From 11 boron-doped crystals, find one with a maximum gap near the Fermi level of 2.9 eV, to within 0.1 eV. Candidates are calculated singly with r2SCAN in VASP.

Known distances to the site's neighbours of the candidates, from earlier calculations, are listed below.

\begin{tabular}{lrrr}
\hline
candidate & crystal structure & defect & mean distance to neighbours (Å) \\
\hline
TiSiC2 & R3m & B-doped, cell of 28 atoms & 2.08 \\
Mg4Si2GeSnN8 & P1 & B-doped, cell of 32 atoms & 1.62 \\
Si2GeSnO8 & P1 & B-doped, cell of 24 atoms & 1.46 \\
Si5GeSnC5 & R3 & B-doped, cell of 24 atoms & 1.70 \\
Si & P6\_3/mmc & B-doped, cell of 36 atoms & 2.08 \\
Si5SnN8 & Pm & B-doped, cell of 28 atoms & 1.68 \\
ScZnInO4 & R3m & B-doped, cell of 28 atoms & 1.51 \\
MgZnSiO4 & Cm & B-doped, cell of 28 atoms & 1.64 \\
Si5GeN8 & Cc & B-doped, cell of 28 atoms & 1.60 \\
SiGe5N8 & R-3m & B-doped, cell of 28 atoms & 1.73 \\
Zn3CdHg2S6 & P3m1 & B-doped, cell of 36 atoms & 2.01 \\
\hline
\end{tabular}

To choose the next candidate, use the trend seen earlier for boron-doped crystals: those with a larger distance to the site's neighbours mostly have a smaller maximum gap near the Fermi level.

Candidate one, B-doped Si5GeSnC5, has a maximum gap near the Fermi level of 1.7 eV.

To bring the value up, B-doped ScZnInO4 is taken next, since its distance to the site's neighbours is smaller (1.51 Å). The result is 2.3 eV.

Too low. Next is B-doped Si2GeSnO8, chosen for its smaller distance to the site's neighbours of 1.46 Å, and it gives 2.9 eV.

That matches the target of 2.9 eV, and the search stops after three runs.